## Which share of Ga replaced by Al gives ScGaN2 (R-3m) the wanted density

The density of ScGaN2 (R-3m) was to be brought to 4.4 g/cm³, within 0.1 g/cm³, by choosing the share of Ga replaced by Al. Each run used PBE in VASP. Runs were possible only at 0, 33.3, 66.7 and 100 %.

The first run, at 33.3 %, gave 5.1 g/cm³.

The value was above the target. With a single run the direction was unknown, so a second run followed at 66.7 %, giving 4.6 g/cm³.

Since the last step had not gone far enough, the search continued to 100 %, which gave 4.1 g/cm³.

The search ended without a match. Neighbouring settings 66.7 % and 100 % bracketed 4.4 g/cm³, yet both missed the tolerance. 66.7 % came nearest with 4.6 g/cm³, and a straight line between the two results crossed the target near 80 %.

The runs were carried out in the following order.

```
share replaced (%)  density (g/cm³)
33.3                            5.1
66.7                            4.6
100                             4.1
```